Band gap of NaInCl4 (R-3m) as a function of pressure

Calculations with PBE+D3(BJ) in CP2K are used to find a suitable pressure for NaInCl4 (R-3m). The target is a band gap of 1.883 eV. The tolerance is 0.010 eV. The available settings are limited to 0, 1.5, 3 and 4.5 GPa.

The first run is at 0 GPa. It gives 1.667 eV.

With 3 GPa, the second run gives 1.884 eV. It is chosen because the first run, made at the end of the range, gave a value that is too low. Only one side of the range was left to search.

This meets the tolerance. The workflow ends the search.

From the runs, the setting for exactly 1.883 eV is estimated at about 2.99 GPa by interpolation.